Screening mercury-doped crystals by change in volume per atom

We calculate the change in volume per atom of 11 mercury-doped crystals one after another, with SevenNet-l3i5+D3(BJ) in SevenNet 0.13.0, until one lands within 0.10 % of 1.65 %. Each candidate already has a calculated distance to the site's neighbours. The values are these:

| candidate | crystal structure | defect | mean distance to neighbours (Å) |
|---|---|---|---|
| GaAgSeS | P-4 | Hg-doped, cell of 32 atoms | 2.53 |
| Al2O3 | C2/m | Hg-doped, cell of 30 atoms | 2.21 |
| GaInSe2 | P6_3mc | Hg-doped, −1.5% biaxial strain in the (0001) plane, cell of 32 atoms | 2.68 |
| ScGaIn2O6 | R3 | Hg-doped, cell of 40 atoms | 2.38 |
| AlBN2 | Cm | Hg-doped, cell of 36 atoms | 2.17 |
| Cu2ZnSnS4 | I-42m | Hg-doped, cell of 32 atoms | 2.53 |
| Sc3AlInN5 | R3m | Hg-doped, cell of 40 atoms | 2.33 |
| Ga2TeS2 | I4_1md | Hg-doped, cell of 30 atoms | 2.67 |
| AlIn2N3 | P3m1 | Hg-doped, cell of 24 atoms | 2.28 |
| NaSrIn3P4 | P-43m | Hg-doped, cell of 36 atoms | 2.57 |
| GaIn3S4 | P3m1 | Hg-doped, cell of 32 atoms | 2.62 |

In mercury-doped crystals, a larger distance to the site's neighbours usually comes with a smaller change in volume per atom, according to earlier results. The search relies on this.

1. The candidate Hg-doped GaIn3S4 goes first and gives 0.55 %.
2. That is too low, so the next candidate has a smaller distance to the site's neighbours: Hg-doped GaAgSeS, at 2.53 Å. It gives 1.67 %.

The result matches the target of 1.65 % within the tolerance. This is the crystal the search looks for.